**Dependence of the minimum direct gap of Mg2ZnO3 (P-3m1) on strain along [0001] under uniaxial stress**

The strain along [0001] under uniaxial stress at which Mg2ZnO3 (P-3m1) attains a minimum direct gap of 3.04 eV, within 0.01 eV, is sought through calculations with BLYP in SIESTA 5.4.2. The computed data cover only the settings -3.6, -2.4, -1.2 and 0 %.

At 0 % the result is 2.96 eV.

A value below the target at the outermost setting leaves settings on one side only. The next, -1.2 %, yields 3.04 eV.

This meets the target within the tolerance and concludes the search.